Calculations with PBEsol in SIESTA are used to find the strain along [001] under uniaxial stress at which Ga3AlAs4 (Amm2) has a band gap of 0.408 eV, to within 0.005 eV. All structures used here had first been relaxed with PBE. At settings other than -4.5, -3, -1.5 and 0 %, no runs could be done.

At 0 %, the first calculation gives 0.434 eV. With the first run at the limit of the range and its value too high, only the settings on the far side were left to try. -1.5 % came next and gave 0.411 eV. The difference from the target is within the tolerance, and the search was complete after two runs.